Calculations with r2SCAN in VASP 6.6.1 were used to find, among 10 crystals of three elements, one whose minimum direct gap is 0.867 eV, within 0.100 eV. One candidate was calculated at a time. All structures used here had first been relaxed with PBE. Below, each candidate is given with its mean atomic mass, which was known in advance.

\begin{tabular}{lr}
\hline
candidate & mean atomic mass (u) \\
\hline
Mg2SiO4 (I4/mmm) & 20.1 \\
MgZnO2 (Cmmm) & 30.4 \\
Al4Ga3As7 (R3m) & 60.1 \\
LaAlO3 (Imma) & 42.8 \\
Mg3Zn5O8 (Pm) & 33.0 \\
Rb3NaH4 (Pmmm) & 35.4 \\
GaIn2P3 (P3m1) & 65.4 \\
TaBrO2 (P4/mmm) & 73.2 \\
SnPb4Se5 (I4/mmm) & 134.2 \\
TaSbO5 (Cmcm) & 54.7 \\
\hline
\end{tabular}

For crystals of three elements, a higher mean atomic mass has been found in earlier results to go mostly with a smaller minimum direct gap. The choice was guided by this. The first candidate taken was LaAlO3, and its minimum direct gap came out as 4.398 eV. The result exceeded the target, and SnPb4Se5, whose mean atomic mass was 134.2 u, was chosen for its higher mean atomic mass. It gave 0.355 eV. Too low, so the search moved to a lower mean atomic mass, choosing GaIn2P3 at 65.4 u. It gave 0.800 eV. This crystal is therefore the one that was looked for, and the search was ended there.